**Selection of a crystal with a given minimum direct gap from crystals that contain tantalum**

For 10 crystals that contain tantalum, the minimum direct gap is computed one by one with G0W0@LDA using ABINIT, until a value of 1.30 eV within 0.10 eV is found. Structural relaxation was carried out in advance with PBE.

Known values of the mean atomic mass are given for all candidates in the following table.

```
candidate,structure,mean atomic mass (u)
YTaO4,P-4m2,55.6
TaMnAlRh,F-43m,91.4
TaAgO3,cubic perovskite,67.4
TaFeSb,half-Heusler,119.5
KTaO3,Amm2,53.6
TaAlO4,Cmmm,45.3
LiTaO3,cubic perovskite,47.2
ScTaO4,P-4m2,48.3
NaTaO3,cubic perovskite,50.4
RbTaO3,Amm2,62.9
```

The choice is guided by earlier results for crystals that contain tantalum, in which the minimum direct gap is mostly smaller where the mean atomic mass is higher. The search is begun with TaAlO4, for which 3.68 eV is obtained. As the value lies above the target, TaAgO3 is selected, having a higher mean atomic mass of 67.4 u. It gives 3.83 eV. With TaAgO3, the distance to the target increases, so the mean atomic mass cannot be the only relevant quantity. The search is carried on. As the value lies above the target, TaFeSb is selected, having a higher mean atomic mass of 119.5 u. It gives 1.26 eV. The target, 1.30 eV, is met by this crystal, which is therefore the one sought.